Here is the question. Which of these 13 crystals of two elements has a bulk modulus of 305 GPa, within 10 GPa? We calculate the bulk modulus one candidate at a time, with PBEsol in the unnamed plane-wave code.

We start from what earlier calculations give us. That is the shortest interatomic distance of every candidate, listed below.

```
candidate,structure,shortest distance (Å)
ScCu,CsCl type,2.780
SrF2,fluorite,2.493
K2Se,antifluorite,3.295
ScCu2,I4/mmm,2.617
Nb4N3,I4/mmm,2.146
LaN,rock salt,2.625
AlRh,CsCl type,2.574
TiAl3,I4/mmm,2.698
Nb3Ir,Pm-3n,2.556
RuB2,Pmmn,1.815
K2S,antifluorite,3.177
Li2O2,P6_3/mmc,1.523
WP,Pnma,2.456
```

Earlier results give us a hint for crystals of two elements. Those with a larger shortest interatomic distance mostly have a lower bulk modulus. We let this guide the choice.

First up is ScCu, which gives 98 GPa.

Too low. We move to RuB2, whose shortest interatomic distance is smaller at 1.815 Å. That gives 301 GPa.

That is close enough to the target. This crystal is the one, and it took two runs to find.